Which biaxial strain in the (010) plane gives WMoN2 (Pmm2) a Fermi velocity of 4.83 ×10⁵ m/s, within 0.02 ×10⁵ m/s? To find out, we ran PBEsol calculations in GPAW 26.7.0 at several settings. Before these calculations, all structures were relaxed with PBE. The available settings for this search are 0, +1.5, +3 and +4.5 %, so the answer has to be taken from these alone.

The first run, at 0 %, gives 5.27 ×10⁵ m/s. The starting setting was at one end of the range, and the value it produced is too high. This leaves only settings on one side to try. We therefore continue with +3 %, which yields 4.95 ×10⁵ m/s. A straight line through the last two runs reaches the target at about +4.1 %. The nearest available setting is +4.5 %, which gives 4.83 ×10⁵ m/s. The result is close enough to the target of 4.83 ×10⁵ m/s, and the search stops after three runs.